### Selection by mean nearest-neighbour distance among crystals that contain strontium

This entry records a search among 9 crystals that contain strontium for one with a mean nearest-neighbour distance of 2.234 Å, to within 0.040 Å. Candidates are calculated one after another using PBEsol in the unnamed plane-wave code.

The candidates and their known values of the mean atomic mass are listed below.

| candidate | structure | mean atomic mass (u) |
|---|---|---|
| SrTaNO2 | Pmc2_1 | 62.9 |
| SrCuP | P6_3/mmc | 60.7 |
| Sr2As | I4/mmm | 83.4 |
| SrWO4 | I4_1/a | 55.9 |
| SrReTeO6 | P312 | 55.3 |
| SrPd2 | cubic Laves | 100.2 |
| SrTaO3 | cubic perovskite | 63.3 |
| Cs3SrPb2Cl9 | P-3m1 | 81.3 |
| SrCo2O3 | Cmmm | 42.2 |

In earlier work on crystals that contain strontium, crystals with a higher mean atomic mass have mostly shown a larger mean nearest-neighbour distance. The next candidate is chosen with this in mind.

Starting with Cs3SrPb2Cl9, the result was 3.034 Å. The value lies above the target. The next calculation was for SrWO4, which has a lower mean atomic mass (55.9 u), and the result was 1.917 Å. A linear estimate from the last two results placed the target at a mean atomic mass of about 63.1 u. The nearest candidate left was SrTaO3 (63.3 u), which gave 2.175 Å. After three runs, no crystal meeting the condition has been found. The results and the search rule together place the mean atomic mass of the wanted crystal between 63.3 u and 81.3 u, a range that no remaining candidate occupies. Nearest to the target of 2.234 Å was SrTaO3, with 2.175 Å.